Screening crystals that contain scandium by longitudinal speed of sound

The task is to find which of 16 crystals that contain scandium has a longitudinal speed of sound of 6.57 km/s, to within 0.20 km/s. Calculations with PET-OMat-S in UPET 0.3.1 give the longitudinal speed of sound of one candidate at a time.

For every candidate, the mean atomic mass is available beforehand and appears in the table below.

| candidate | structure | mean atomic mass (u) |
|---|---|---|
| ScIr2 | cubic Laves | 143.13 |
| ScIn3Pt2 | R3m | 129.93 |
| ScAlGa2N4 | Pm | 33.43 |
| ScGaIn3N5 | R3m | 52.92 |
| Sc5In2N7 | I-4m2 | 39.46 |
| ScAl2InN4 | P4/mmm | 33.72 |
| ScAuP | P-62m | 90.97 |
| ScCuTeS | Pmm2 | 67.04 |
| ScInN2 | P2/m | 46.95 |
| ScAlInBP4 | Cm | 40.18 |
| ScInCu2 | Heusler | 71.72 |
| Sc2GaN3 | P-3m1 | 33.61 |
| ScGeBiTe4 | Cmme | 119.57 |
| Y2ScAlN4 | R-3m | 38.22 |
| ScAlIn2N4 | Cm | 44.70 |
| Y6ScInN8 | R-3m | 50.33 |

Among crystals that contain scandium, a higher mean atomic mass mostly goes with a lower longitudinal speed of sound, as earlier results show. The search uses this to pick candidates.

1. For the first candidate, ScCuTeS, the calculation gives 3.59 km/s.
2. The result falls short of the target. We turn to a crystal with a lower mean atomic mass, ScAlGa2N4 with 33.43 u, and obtain 7.67 km/s.
3. The linear estimate from the two latest results points to a mean atomic mass near 42.49 u. The closest remaining candidate is ScAlIn2N4, at 44.70 u, which yields 6.46 km/s.

With this result, the search has found the crystal it looks for.